We look for the pressure at which the change in volume per atom of TiN (rock salt) equals -2.98 %, allowing a tolerance of 0.10 %. The answer comes from calculations with MEAM in LAMMPS. Calculations are available only at the following settings: 3, 6, 9 and 12 GPa.

The search starts at 3 GPa, and the value there is -1.06 %. The search began at one boundary of the settings, where the value proved too high. Moving to the only side left, it tries 9 GPa and finds -3.02 %. Since this lies within the tolerance, the search is finished.